# Biaxial strain in the (0001) plane as a control on the mean nearest-neighbour distance of Hg5TeSeS3 (R3m)

The aim is to find the biaxial strain in the (0001) plane at which Hg5TeSeS3 (R3m) attains a mean nearest-neighbour distance of 2.5663 Å, to within 0.0020 Å. Calculations with PBE+D3 in SIESTA provide the answer. We restrict the runs to -4.5, -3, -1.5 and 0 %, and no intermediate settings are computed.

The first run, at 0 %, gives 2.6053 Å.

The search now has a value that is too high. Because stretching a crystal usually moves its atoms apart, it turns to −1.5 %, and this run produces 2.5928 Å.

From the last two runs, a linear estimate gives about −4.7 %. The nearest setting we can use is −4.5 %, which yields 2.5668 Å.

This is within the tolerance of the target value, so the search ends.